Tuning the mean nearest-neighbour distance of Hf2TiVN4 (P2/m) through the biaxial strain in the (001) plane

To find the biaxial strain in the (001) plane at which Hf2TiVN4 (P2/m) attains a mean nearest-neighbour distance of 2.1680 Å, within 0.0010 Å, we performed a series of MACE-MPA-0 calculations with MACE. Since runs are possible only at -2.4, -1.6, -0.8 and 0 %, the answer is restricted to these values.

The search started from 0 %, which gives a value of 2.1749 Å.

It is known that stretching a crystal usually moves its atoms apart. As the current result was too high, this pointed to -1.6 % as the next setting, and the run there gave 2.1604 Å.

The straight line defined by the last two results crosses the target at approximately -0.76 %, so the next run was made at -0.8 %, the nearest available setting. It yields 2.1677 Å.

The result is thus within the tolerance, and the search concluded after three runs in total.